Our goal is a mean nearest-neighbour distance of 2.531 Å for ZnCdSe2 (P-4m2), within 0.001 Å, and the setting we can change is the biaxial strain in the (001) plane. We find it by running r2SCAN calculations in GPAW. The settings available to us are limited to 0, +1, +2 and +3 %, so the search has to stay within these values.

The first run, at 0 %, gives 2.511 Å. At this point the result is too low. Here a basic fact helps us: stretching a crystal usually moves its atoms apart. Following it, we choose +2 % for the next run and obtain 2.524 Å. A linear estimate from the last two runs puts the target at about +3.1 %. The nearest setting we can use is +3 %, which gives 2.531 Å. This is within the tolerance, so we stop. In total the search needed three runs.